Runs with PBEsol in VASP are used to locate the biaxial strain in the (0001) plane at which the mean nearest-neighbour distance of Zn4HgSe2S3 (Cm) equals 2.3869 Å, within 0.0020 Å. Only the following settings are open for runs: -2, -1, 0, +1 and +2 %.

Run 1, at 0 %, gives 2.3713 Å. The value is too low. Stretching a crystal usually moves its atoms apart, so the search moves to +1 %, which gives 2.3791 Å.

Straight-line estimate: +2.0 %. Next run at the nearest available setting, +2 %. Result 2.3865 Å. The target was 2.3869 Å, and this result is within tolerance. Done.

Below is a list of each run from first to last.

| strain (%) | mean nearest-neighbour distance (Å) |
|---|---|
| 0 | 2.3713 |
| 1 | 2.3791 |
| 2 | 2.3865 |